To determine the biaxial strain in the (001) plane that gives IrTe2 (C2/m) a volume per atom of 24.605 Å³ (within 0.030 Å³), I performed calculations with PET-MAD-S 1.6 in UPET 0.3.1. Calculations are available only at the following settings: -1, 0, +1 and +2 %.

The run at 0 %, with which I began, gives 24.396 Å³.

The search has so far produced a value that is too low. As stretching a crystal usually gives it more volume, the setting to try next is +2 %. Its result is 24.840 Å³.

Drawing a straight line through the two most recent points, I expect the target at about +0.9 %. The nearest setting I can use is +1 %, giving 24.617 Å³.

With this result inside the tolerance, no further runs are needed. The search took three runs.